**Solving for the biaxial strain in the (001) plane at which CsI (rock salt) reaches a target in-plane stress**

Task: find the biaxial strain in the (001) plane that brings the in-plane stress of CsI (rock salt) to -0.47 GPa. The result may deviate by 0.08 GPa. We compute with r2SCAN in VASP 6.6.1. Only the following settings can be computed: -3, -1.5, +1.5 and +3 %.

A run at +3 % comes first. It returns 0.62 GPa. The value so far is too high. We know that more stretching needs more tensile stress. The next setting is therefore +1.5 %. It gives 0.35 GPa.

A linear estimate puts the target at about -3.1 %. The closest setting we can use is -3 %. This yields -1.00 GPa. From the last two runs, a straight line gives about -1.2 %. We take -1.5 %, the nearest setting. It returns -0.44 GPa. This is close enough. The search is complete after four runs.